The aim is to find the share of S replaced by Se at which the lattice parameter a of Ta3S4 (C2/m) reaches 13.82 Å, within 0.03 Å. Calculations with MACE-MPA-0 in MACE are used to answer this. Only the settings 0, 25, 50, 75 and 100 % were available for the runs.

We start at 0 %, where the calculation yields 13.54 Å. The opening run sat at one end of the available settings, and the value it produced was too low. The remaining candidates all lie on one side, so 25 % comes next. Its result is 13.72 Å.

A straight line through the last two runs reaches the target at about 39 %. The nearest available setting is 50 %, which gives 13.81 Å. This meets the target of 13.82 Å within the tolerance, so the search stops after three runs.